The aim is to find, among 11 crystals that contain platinum, a crystal whose volume per atom comes to 11.673 Å³ within 0.300 Å³. The volume per atom of one candidate at a time is calculated with PBEsol in VASP.

For every candidate, the mean atomic mass is known in advance and is listed in the following table.

| candidate | structure | mean atomic mass (u) |
|---|---|---|
| Pt2PbO3 | Cmmm | 107.56 |
| La3Pt3As4 | I-43d | 130.17 |
| Co2NiPtSi8 | C2/m | 49.69 |
| Al3CuPtIr | Pmmm | 88.63 |
| NiPtSi | Pm | 93.95 |
| Fe2Pd9Pt | P4/mmm | 105.38 |
| PtRh5B6 | R32 | 64.54 |
| Fe2Ni2Pd3Pt | Pmm2 | 92.93 |
| MnCo9Pt2 | P-3m1 | 81.29 |
| CoNi3Pt4 | P4mm | 126.92 |
| AuPtGe8 | C222 | 97.31 |

For crystals that contain platinum, earlier results show that the mean atomic mass and the volume per atom mostly rise together, with a higher mean atomic mass usually meaning a larger volume per atom. This pattern guided which candidates were tried. Calculating Al3CuPtIr first yields a volume per atom of 16.055 Å³. The result is too high. A crystal with a lower mean atomic mass is chosen next, namely PtRh5B6, with 64.54 u, and the calculation gives 10.096 Å³. The value falls short, so MnCo9Pt2 is calculated next, as its mean atomic mass of 81.29 u is higher. This gives 11.361 Å³. For this search, the expected mean atomic mass lay between 81.29 u and 88.63 u, as indicated by the results so far and by the rule used to choose candidates. Since no untried candidate has a mean atomic mass in that window, the search was ended there. The closest value came from MnCo9Pt2, at 11.361 Å³.